The task is to find which of 8 crystals of space group Fmmm that contain molybdenum comes to a longitudinal speed of sound of 5.310 km/s, allowing 0.020 km/s. The candidates are calculated with PET-MAD-S 1.6 in UPET, one at a time. Before the search starts, the mean atomic mass of each candidate is known. The values are given below.

```
candidate	mean atomic mass (u)
WMo6	108.5
NbMo4	95.3
TaMo2	124.3
Ta2Mo	152.6
WMo2	125.2
NbW2Mo2	130.5
W3Mo2Si10	68.3
NbMo2	94.9
```

Earlier results for crystals of space group Fmmm that contain molybdenum show that those with a higher mean atomic mass mostly have a lower value of the longitudinal speed of sound. This was used to guide the choice of candidates.

The first calculation is for TaMo2 and gives 4.781 km/s.

The value is too low. The next choice is therefore WMo6, which has a lower mean atomic mass of 108.5 u, and its result is 5.316 km/s.

Since this lies within the tolerance, this crystal is the one being searched for.